At which biaxial strain in the (0001) plane does the density of Mg2HgTe2Se (P3m1) reach 5.307 g/cm³, within 0.009 g/cm³? We answer this with PET-OMAD-S+D3(BJ) calculations in UPET. Keep in mind that runs are possible only at -1.2, 0, +1.2 and +2.4 %.

We begin with 0 %, which gives 5.360 g/cm³. The current value is too high, and since stretching a crystal usually lowers its density, we choose +2.4 % for the next run. It yields 5.231 g/cm³. Drawing a straight line through the last two points, we expect the target at about +1.0 %. At +1.2 %, the nearest setting we can use, the result is 5.303 g/cm³. With this, we are within the tolerance of the target, and no further runs are needed.

Here are the runs from this section once more, in the order in which they were done.

\begin{tabular}{lr}
\hline
strain (\%) & density (g/cm³) \\
\hline
0 & 5.360 \\
2.4 & 5.231 \\
1.2 & 5.303 \\
\hline
\end{tabular}